Goal: find the biaxial strain in the (001) plane that brings the minimum direct gap of SiGeO4 (P2/c) to 2.76 eV, give or take 0.02 eV. Method: PBE, code: VASP 6.6.1. Calculations can be done at -1, 0, +1 and +2 %, and at no other setting.

At −1 % the result is 3.06 eV. With the first run at an end of the range and its value too high, there is just one side left to search. Next in line is 0 %, giving 2.91 eV.

The linear estimate from the two latest results is about +1.0 %. At +1 %, the nearest available setting, the result is 2.76 eV. That is within the tolerance, so the search ends here.